The question here concerns HgSiO3 (C2/m): for what pressure is its mean nearest-neighbour distance equal to 1.8268 Å, within 0.0008 Å? I address it with PBE, as implemented in VASP. The available data are limited to the settings 0, 2, 4 and 6 GPa.

I started the search at 0 GPa, where the value comes out as 1.8428 Å. The value so far is too high. Since pressure usually brings the atoms closer together, I move to 2 GPa, which gives 1.8366 Å.

Drawing a straight line through the two most recent points, I expect the target at about 5.2 GPa. The nearest setting I can use is 6 GPa, giving 1.8267 Å. This lies within the tolerance of the target, so I end the search here, after three runs.